WO3 (Pbcn): matching a target minimum direct gap by varying the pressure

The task was to set the pressure so that WO3 (Pbcn) had a minimum direct gap of 2.968 eV, within 0.010 eV. Calculations with HSE06 in the unnamed code answered it. We could run the calculations at 0, 4, 8 and 12 GPa and at no other settings.

We started at 0 GPa. The result was 2.788 eV.
The first run had used the setting at one end of the range. Its result was too low. Only settings on one side were left. The next was 8 GPa. It gave 2.967 eV.
That fell within the tolerance. No further run was needed.